At which isotropic strain does the volume per atom of BaAg2GeS4 (I-42m) reach 24.29 Å³, within 0.10 Å³? Calculations with PBEsol in the unnamed code answer this. We can run the calculation at 0, +0.75, +1.5, +2.25 and +3 % only.

First run: 0 %. Result: 22.76 Å³. The result is too low. Recall that a stretched lattice has more volume per atom. We therefore try +0.75 % and get 23.28 Å³. A straight line through the last two runs reaches the target at about +2.21 %. The nearest available setting is +2.25 %. It gives 24.34 Å³. This meets the target 24.29 Å³. No further runs are needed.